This section seeks the biaxial strain in the (0001) plane that brings the density of Co2RhRu (P3m1) to 10.90 g/cm³, within 0.02 g/cm³. The calculations are done with PBEsol in GPAW. Only the settings -1.5, -0.75, 0, +0.75 and +1.5 % were available for the runs.

Starting at +1.5 %, the calculation gives 10.81 g/cm³.

It is known that stretching a crystal usually lowers its density. With the present value too low, the next run therefore uses +0.75 %, which yields 10.91 g/cm³.

This is within the tolerance, so the search ends here.

Interpolating between the runs gives about +0.825 % as the setting for exactly 10.90 g/cm³.